Which pressure brings the lattice parameter c of GePb5C4 (R3m) to 48.9744 Å, within 0.0200 Å, was established by successive PBEsol calculations with VASP 6.6.1. Calculations are available only at 0, 0.5, 1, 1.5 and 2 GPa, so the search is confined to these settings.

The search begins at 0 GPa, where the value is 49.0916 Å. Because pressure usually shortens the lattice parameters, a result that is too high points to the side of the range where 1 GPa lies, and the run at that setting gave 48.8753 Å. A linear estimate based on the two most recent runs places the target near 0.54 GPa, so the next calculation is made at 0.5 GPa, the closest available setting. It yields 48.9728 Å. This lies within the tolerance, and the search ended there.

In the table below, the runs described above appear in the sequence in which they were performed.

| pressure (GPa) | c (Å) |
|---|---|
| 0 | 49.0916 |
| 1 | 48.8753 |
| 0.5 | 48.9728 |